For InNi2 (P6_3/mmc), the pressure is varied until the lattice parameter c comes within 0.005 Å of 5.162 Å. All runs use r2SCAN in VASP. Calculations can be run at 0, 2, 4, 6 and 8 GPa and at no other settings.

The first run, at 0 GPa, gives 5.190 Å. A value that is too high calls for a change of setting. It is known that pressure usually shortens the lattice parameters. This points to 4 GPa. With 4 GPa, the value is 5.142 Å. The last two points, joined by a straight line, meet the target at about 2.3 GPa. The closest setting on offer is 2 GPa. There the value is 5.165 Å. The search ends here, after three runs. The result is within the tolerance.